Using MACE-MPA-0 in MACE 0.3.16, we calculate the surface energy of 13 films that contain calcium one after the other until one reaches 0.439 J/m² within 0.050 J/m². Previous calculations provide the mean nearest-neighbour distance of all candidates, and the following table summarizes them.

| candidate | crystal structure | film | mean nearest-neighbour distance (Å) |
|---|---|---|---|
| CaAlSi(11-20) | P-6m2 | 8.4 Å | 2.681 |
| Ca4P2O(100) | I4/mmm | 11.1 Å | 2.548 |
| CaZrCo4Si4(010) | C2/m | 5.7 Å | 2.358 |
| CaFe2P2(101) | I4/mmm | 10.7 Å | 2.346 |
| CaLi2(100) | I4/mmm | 13.3 Å | 3.135 |
| SrCaSb(100) | I4/mmm | 7.2 Å | 3.286 |
| SrCaTe2(110) | P4/mmm | 19.4 Å | 3.238 |
| CaSb2O6(11-20) | P-31m | 10.5 Å | 2.024 |
| SrCaNi4As4(010) | C2/m | 8.2 Å | 2.451 |
| Ca3Au(100) | Pnma | 7.8 Å | 3.128 |
| Ca2N(10-11) | R-3m | 9.1 Å | 2.357 |
| CaNi2As2(100) | I4/mmm | 6.2 Å | 2.456 |
| Ca3AsN(001) | Pnma | 6.7 Å | 2.431 |

The choice of the next candidate follows a trend seen in earlier results for films that contain calcium: a larger mean nearest-neighbour distance mostly comes with a lower surface energy.

For SrCaTe2(110), our first candidate, the calculation yields 0.290 J/m². We are below the target and move to CaLi2(100), whose mean nearest-neighbour distance of 3.135 Å is smaller. This gives 0.442 J/m². Here the result agrees with the target of 0.439 J/m², which identifies this crystal as the one sought.